Here is the search for a Fermi velocity of 4.2 ×10⁵ m/s, within 0.2 ×10⁵ m/s, among 12 crystals of space group R3m. Each candidate was calculated in turn with LDA in GPAW 26.7.0. Relaxation of the structures was done earlier, with PBEsol. Below is the mean atomic mass of each candidate, which was known beforehand.

```
candidate  mean atomic mass (u)
HfVCN                        64
TaNbCN                       75
HfTaSiC                     100
NiAgPCl                      58
YAuSeO                       95
PdSnSb2                     117
VAgS2                        56
NbCrCN                       43
MnFeSeS                      55
GaAgO2                       52
TiCrCN                       31
SiSn2Pb                     118
```

To choose, I relied on what earlier results show for crystals of space group R3m: where the mean atomic mass is higher, the Fermi velocity is mostly higher too. The first candidate was TaNbCN, and its Fermi velocity came out as 7.7 ×10⁵ m/s. Too high, so I picked TiCrCN, whose mean atomic mass of 31 u is lower. Its result was 2.1 ×10⁵ m/s. A straight line through the last two results puts the target at a mean atomic mass of about 48 u. Of the candidates left, GaAgO2 comes nearest (52 u), and it gave 1.3 ×10⁵ m/s. Contrary to the rule of thumb, GaAgO2 ended up further from the target, so other things besides the mean atomic mass matter too. Since the result was too low, I moved to a crystal with a higher mean atomic mass, HfVCN (64 u), and got 4.1 ×10⁵ m/s. That puts it within the tolerance, so I stopped the search with this crystal.